**Searching crystals that contain chromium for a target band gap on the k-point mesh**

The aim is to find, among 13 crystals that contain chromium, one with a band gap on the k-point mesh of 3.09 eV, within a tolerance of 0.09 eV. The calculations use PBE+U in VASP and are done one candidate at a time. Gaps under 0.1 eV are given as zero. Earlier calculations provide the formation energy for all candidates. They are collected here.

| candidate | formation energy (eV/atom) |
|---|---|
| Rb2CrO3 (Cmce) | −1.97 |
| Ba2CrOsO6 (Fm-3m) | −2.46 |
| YCrFeO4 (C2) | −2.61 |
| CrHg2OF5 (P3_1) | −2.00 |
| GdCrO3 (Pnma) | −3.16 |
| CsK3Cr2F12 (P-4m2) | −2.97 |
| CrNi3Ag4O8 (R-3m) | −0.94 |
| Na3CrF7 (Cm) | −2.86 |
| LaCrSi2O7 (Cmme) | −3.14 |
| NaCrAgO3 (Fddd) | −1.54 |
| ZnCrFeO4 (Imma) | −2.01 |
| Sr2CaCr2O6 (I4/mmm) | −2.79 |
| BaCr3NiO8 (R-3m) | −2.11 |

The choice is guided by what earlier results show for crystals that contain chromium: where the formation energy is higher, the band gap on the k-point mesh is mostly smaller. First we calculate LaCrSi2O7, which gives 1.10 eV. Since the value falls short of the target, GdCrO3 was taken next because of its lower formation energy of −3.16 eV/atom. The result is 3.10 eV. This crystal meets the target of 3.09 eV, and the search stops after two runs.